Which biaxial strain in the (0001) plane brings the density of C (P6_3/mmc) to 3.693 g/cm³? We accept results within 0.010 g/cm³. Each run is done with ABINIT at the PBEsol level. Runs can be done at -2, -1, 0, +1 and +2 % and nowhere else. Any answer has to come from one of these settings.

Run 1 is at −1 % and gives 3.620 g/cm³. The last result is too low. The relevant physics is that stretching a crystal usually lowers its density. −2 % lies on the side this suggests. Its result is 3.693 g/cm³. That is close enough to 3.693 g/cm³. We stop after two runs.